Which of 14 crystals that contain aluminium has an onset of strong absorption of 5.33 eV, within 0.10 eV? The onset of strong absorption is calculated with r2SCAN in VASP 6.6.1, one candidate at a time.

We begin from earlier calculations, which give the following minimum direct gap for the candidates.

| candidate | structure | minimum direct gap (eV) |
|---|---|---|
| La2ScAlO6 | R-3 | 5.0 |
| Sr2TaAlO6 | Fm-3m | 4.1 |
| LaAlO3 | R-3c | 4.5 |
| LaAlO3 | cubic perovskite | 4.1 |
| Al6AsN5 | P31m | 3.5 |
| AlAgSe2 | I-42d | 1.8 |
| Al2Te3 | I4_1md | 2.3 |
| AlGaSbAs | Pmm2 | 0.7 |
| AlCuO2 | P6_3/mmc | 2.9 |
| TaNbAl2O8 | P2 | 4.0 |
| AlGaTeS2 | Pmm2 | 2.7 |
| AlGa4In3N8 | Pm | 1.1 |
| Al7InN8 | P-3m1 | 4.5 |
| AlAs | wurtzite | 2.3 |

For crystals that contain aluminium, earlier results show that minimum direct gap and onset of strong absorption mostly rise together: a larger minimum direct gap usually means a higher onset of strong absorption. The choice follows from this.

The first candidate is AlAgSe2, with an onset of strong absorption of 3.30 eV. Too low. A larger minimum direct gap should help, so the next candidate is Sr2TaAlO6, with a minimum direct gap of 4.1 eV. It gives 4.91 eV. The value falls short of the target, which points to a crystal with a larger minimum direct gap. LaAlO3 (R-3c) has 4.5 eV, and its calculation gives 5.34 eV. This is the crystal we were looking for, so the search ends here.